The task is to pick, from 14 crystals that contain tungsten, the one whose density is 19.5 g/cm³ within 0.2 g/cm³. We work through the candidates one by one, using EAM in LAMMPS 22 Jul 2025.

Here is the mean atomic mass of each candidate, known before the search begins.

```
candidate  structure  mean atomic mass (u)
TiTaW2Mo4       R-3m                122.54
WMo3            Cmmm                117.92
W2Mo3           Fmmm                131.11
TaCo2W2       I4/mmm                133.30
W3Mo5           C2/m                128.91
WMo6            Fmmm                108.51
W3Mo5           Cmm2                128.91
TaW2Mo          Pmmm                161.15
ReW3           Pm-3n                184.43
Ta3W5           Pmmm                182.76
Ag3W           Fm-3m                126.86
TaW             Cmme                182.39
TaW             C2/m                182.39
TiW2          I4/mmm                138.52
```

Among crystals that contain tungsten, earlier results show that the density is mostly higher when the mean atomic mass is higher. This guides our choice of candidate. Starting with W3Mo5 (Cmm2), we get a density of 13.6 g/cm³. We are below the target, so we go to ReW3, whose mean atomic mass of 184.43 u is higher. This gives 19.6 g/cm³. We are now close enough to the target of 19.5 g/cm³, and this crystal is the one we wanted.